For HfTaSnS6 (P3m1), the pressure is sought that yields a volume per atom of 20.50 Å³, with a tolerance of 0.10 Å³. Answers are obtained from PBE+D3(BJ) calculations carried out with VASP 6.6.1. In the present work, only the settings 0, 1, 2, 3 and 4 GPa were accessible to calculation.

A first calculation is made at 0 GPa, giving 20.80 Å³.

The value obtained so far is too high. Since pressure lowers the volume per atom, the next run used 1 GPa, which gave 20.27 Å³. The search concludes without a suitable setting. Between the neighbouring settings 0 GPa and 1 GPa the result passes through the target of 20.50 Å³, yet neither value is within the tolerance. Of the two, 1 GPa comes closest, with 20.27 Å³, and a linear estimate places the target at roughly 0.6 GPa.